The aim is to locate the shear strain between [0001] and [1-100] for which Sc7InN8 (R-3m) has a mean nearest-neighbour distance of 2.254 Å, accurate to 0.002 Å, and VASP calculations at the PBE level serve this purpose. Calculations are available only at 0, +1.12, +2.25 and +3.38 %, so the answer has to be drawn from these settings.

The search begins at 0 %, where the result is 2.265 Å. A value that is too high at the very end of the range leaves only the settings on one side to be tried, and the search accordingly moved to +1.12 %, where the result was 2.253 Å. This meets the target: at +1.12 % the result is 2.253 Å, reached after two runs.